Problem: which of 12 crystals that contain oxygen has a formation energy of −1.50 eV/atom within 0.08 eV/atom? The formation energy is calculated one candidate at a time with PBE+D3(BJ) in CP2K. The volume per atom of each candidate is known from earlier calculations and is listed below.

| candidate | volume per atom (Å³) |
|---|---|
| LuAl2GaO6 (R3) | 10.085 |
| Cs6Cu2SO (P-3m1) | 46.255 |
| MgZn5O6 (P3m1) | 12.207 |
| Bi2TeO2 (I4/mmm) | 20.434 |
| AlGaIn2O6 (Cm) | 11.597 |
| Bi4AsBrO4 (C2/m) | 19.520 |
| Al2GaInO6 (R3) | 9.870 |
| MgZn3CdO5 (Cm) | 12.974 |
| CaO3 (Pmm2) | 10.989 |
| MgCdSn2O6 (R3) | 12.543 |
| Sr3PbO (Pm-3m) | 27.831 |
| InAuO (Cmme) | 20.469 |

In earlier results for crystals that contain oxygen, the formation energy mostly rises with the volume per atom: a larger volume per atom goes with a higher formation energy. The candidates are chosen accordingly.

Run 1: Bi2TeO2, −0.95 eV/atom. Too high. Next: MgZn3CdO5, with a smaller volume per atom (12.974 Å³). Result: −1.54 eV/atom. This crystal is the one sought, and the search ends after two runs.